### Search over share of In replaced by Al for a target density in Ga5In3As8 (Cm)

Calculations with LDA in CP2K 2026.2 were used to determine at which share of In replaced by Al the density of Ga5In3As8 (Cm) comes to 5.32 g/cm³, within 0.04 g/cm³. Runs are available at 0, 33.3, 66.7 and 100 % and at no other settings, which means the setting in question can only be one of these.

The search begins at 0 %, where the result is 5.55 g/cm³. With the first run placed at an extreme setting and its result too high, the remaining choices all lay on one side of it. The search therefore continued with 33.3 %, and the result there was 5.32 g/cm³. The result is within the tolerance of the target, which concludes the search.